Matching a required band gap within a set of crystals that contain sulfur

Aim: among 12 crystals that contain sulfur, find one with a band gap of 1.87 eV (tolerance 0.09 eV). Each candidate is calculated in turn with PW91, using PySCF 2.15.1. These calculations use geometries relaxed earlier with PBE. Known mean atomic mass for all candidates:

```
candidate  structure  mean atomic mass (u)
Ge2CSO            Cc                  41.1
YbS        rock salt                 102.6
Hg4TeSe2S         Pm                 140.0
GeSeS             Cc                  61.2
ZnS         wurtzite                  48.7
MgS        rock salt                  28.2
Ti2SnPbS6     P4/mmm                  61.4
Hg2TeS        P4/mmm                 140.2
FeS        NiAs type                  44.0
LaCuSO         P-6m2                  62.6
Si3SnS8           C2                  38.3
Cd3TeSeS        Imm2                  96.0
```

In earlier results for crystals that contain sulfur, a smaller band gap was mostly found together with a higher mean atomic mass. This steers the choice.

1. Began with YbS and got 0.00 eV.
2. Result below target. Next candidate Si3SnS8, whose mean atomic mass of 38.3 u is lower. It gives 2.22 eV.
3. A straight line through the last two results puts the target at a mean atomic mass of about 48.4 u. Nearest of those left is ZnS, at 48.7 u, and it gives 2.02 eV.
4. Linear estimate from the last two results: target near a mean atomic mass of 56.5 u. Closest remaining candidate is GeSeS (61.2 u). Result: 1.92 eV.

This is the crystal sought (target 1.87 eV). Search stopped after four runs.